Selecting from crystals that contain molybdenum by formation energy

Among 13 crystals that contain molybdenum, a crystal with a formation energy of −0.25 eV/atom, within 0.04 eV/atom, is sought. The candidates are calculated individually with rVV10 in the unnamed plane-wave code. Values of the volume per atom, known from earlier calculations, are listed for all candidates below.

```
candidate,structure,volume per atom (Å³)
MoSnTe4,P-6m2,29.53
TaMo3Se8,Cm,21.55
MoTeS,R3m,21.96
WMo3Te6Se2,P3m1,25.22
PtMo3Se8,Pmm2,21.79
Mo4Te5S3,P3m1,23.19
WMoO6,Pmn2_1,12.88
MoAsBr,P-6m2,20.97
NbWMo2Se8,Pmm2,21.67
ReMoSe3S,P3m1,20.26
NbMoSe4,Cm,21.87
NbMo3S8,Imm2,18.85
Nb2WMoSe4S4,Pm,20.77
```

The selection is guided by a trend seen in earlier results for crystals that contain molybdenum: those with a larger volume per atom tend to have a higher formation energy. Calculation begins with MoTeS, which gives −0.52 eV/atom. The result is too low, so a crystal with a larger volume per atom is taken next: Mo4Te5S3, with a volume per atom of 23.19 Å³. It gives −0.42 eV/atom. On a linear estimate from the last two results, a volume per atom of roughly 25.28 Å³ is required. The nearest remaining candidate is WMo3Te6Se2, at 25.22 Å³, which yields −0.22 eV/atom. With this result inside the tolerance, the crystal is identified and the search stops.